The aim is to find the biaxial strain in the (0001) plane that brings the density of W2C (P-31m) to 17.128 g/cm³ with a tolerance of 0.020 g/cm³. Calculations are carried out at the r2SCAN level in VASP. No settings other than -2.25, -1.5, -0.75 and 0 % were included in the calculations.

The search begins at 0 %, where the value is 16.784 g/cm³. The present value is too low. Because stretching a crystal usually lowers its density, the appropriate next setting is −1.5 %, and this yields 17.031 g/cm³. A linear estimate based on the last two runs places the target near −2.09 %. The closest setting available is −2.25 %, which yields 17.125 g/cm³. As this matches 17.128 g/cm³ within the tolerance, the procedure is complete after three runs.